At which thickness of a film with (110) faces does the ionisation energy of ZnTe (zinc blende) come to 5.601 eV, to within 0.003 eV? This question is addressed through HSE06@PBE calculations carried out in GPAW 26.7.0. Prior to these calculations, the crystal structures had been relaxed with PBEsol. Calculations can be carried out only at the following settings: 6.4, 10.7, 15 and 19.3 Å.

The initial run was made at 10.7 Å and produced 5.626 eV. This value is too high, and a single run does not show in which direction to proceed. A second run was therefore made at 15 Å, giving 5.608 eV.

The last step went in the right direction but not far enough, so the next run was made further on, at 19.3 Å. It gave 5.601 eV. The search is therefore complete, having required three runs in total.